**Finding the biaxial strain in the (001) plane that gives Ga5As4P (I-4) a chosen minimum direct gap**

For Ga5As4P (I-4), what biaxial strain in the (001) plane gives a minimum direct gap of 0.46 eV within 0.01 eV? Calculations with PBE, done in ABINIT, will tell us. Only a fixed set of settings is available for the runs, namely -1.5, -0.75, 0, +0.75 and +1.5 %.

Our first calculation is at +0.75 %. The result is 0.31 eV. The value is too low so far. Since one result says nothing about the direction, we try a second setting, +1.5 %, and obtain 0.20 eV. From a linear estimate based on the last two runs, about -0.27 % should reach the target. The closest setting available is 0 %, giving 0.42 eV. We are closer but not there yet. Continuing in the same direction to -0.75 %, we find 0.46 eV. This meets the target within the tolerance, and the search stops here. All together, four runs were made.

Here are the same runs again as a table, in the order in which they were made.

```
strain (%)  minimum direct gap (eV)
0.75                           0.31
1.5                            0.20
0                              0.42
-0.75                          0.46
```